# Search for the pressure that gives GaCuO2 (R-3m) a target elastic constant C12

Target: an elastic constant C12 of 131.4 GPa for GaCuO2 (R-3m), within 4.0 GPa, reached by adjusting the pressure. Each run is a PET-OMAD-S calculation in UPET. The available settings are limited to 0, 5, 10, 15 and 20 GPa.

At 0 GPa, the first result is 87.8 GPa. An extreme setting was used first and produced a result below the target. Only one side of the range is left to search. 5 GPa gave 101.6 GPa. A linear estimate from the last two runs puts the target near 15.8 GPa. The closest setting available is 15 GPa, which gives 140.0 GPa. The target is enclosed by the runs at 5 GPa and 15 GPa, so 10 GPa is run next and gives 118.5 GPa. A target of 131.4 GPa falls between the results of the adjacent settings 10 GPa and 15 GPa. Both miss the tolerance. The best available is 15 GPa, at 140.0 GPa. The target is reached at about 13.0 GPa on a straight line between the two results.